## Finding the share of Ga replaced by Al that gives InGaZnO4 (R3m) the right band gap

The question is which share of Ga replaced by Al gives InGaZnO4 (R3m) a band gap of 1.165 eV, within a tolerance of 0.030 eV. Each step is a calculation with PBE, carried out in GPAW. Before these calculations, the crystal structures had been relaxed with a different method, PBEsol. Runs are available at 0, 33.3, 66.7 and 100 % and at no other settings.

The search begins at 33.3 %, where the result is 1.405 eV. Too high, then. With just one result there is no telling which way to turn, so the search tries 66.7 % next and obtains 1.613 eV. Since the last step led in the wrong direction, the next calculation goes to the opposite side, at 0 %, and yields 1.185 eV. This result is close enough to the target of 1.165 eV, and the search stops.